The question addressed here is the strain along [010] under uniaxial stress needed for the volume per atom of CdNiCl4 (C2/m) to reach 22.40 Å³ within 0.02 Å³. It is answered by rVV10 calculations run in the unnamed plane-wave code. Calculations are available only at -2.4, -1.2, 0, +1.2 and +2.4 %.

A first calculation at 0 % yields 22.53 Å³.

It is known that stretching a crystal usually gives it more volume. Given a result that is too high, the search continued with -1.2 %, which gave 22.41 Å³.

With this result inside the tolerance, the search is complete.